Here we look for a crystal among 9 crystals that contain sulfur with a density of 5.359 g/cm³, within 0.100 g/cm³, calculating the density with MACE-MPA-0 in MACE candidate by candidate.

The mean atomic mass of each candidate is already known and listed below.

```
candidate      structure  mean atomic mass (u)
SrCuBiS3            Cmcm                 76.05
Mg5ZnTeSe3S2          Pm                 51.29
Zr3Si4SnS2O14         Pm                 33.03
Cd3Se2S               Cm                 87.87
Al2CdS4              I-4                 42.09
MgHg3S3O            P3m1                 92.28
Mg2TeS            P4/mmm                 52.07
Cd2Hg2TeS3          P3m1                106.22
FeCo2S4           spinel                 43.14
```

The choice here is guided by earlier results for crystals that contain sulfur, where a higher mean atomic mass has mostly come with a higher density.

A first calculation for Zr3Si4SnS2O14 yields a density of 4.241 g/cm³.

The value falls short, so the search turns to Mg5ZnTeSe3S2, whose mean atomic mass is higher at 51.29 u. Its result is 3.223 g/cm³.

This does not follow the rule of thumb: Mg5ZnTeSe3S2 moves away from the target. Other factors besides the mean atomic mass play a part, so more candidates are tried. Since the result is below the target, a crystal with a higher mean atomic mass comes next. MgHg3S3O, at 92.28 u, gives 6.489 g/cm³.

Drawing a straight line through the two latest results, the target should lie near a mean atomic mass of 78.10 u. The closest remaining candidate is SrCuBiS3 (76.05 u), which yields 5.390 g/cm³.

That is close enough to 5.359 g/cm³, which makes this the crystal the search was after.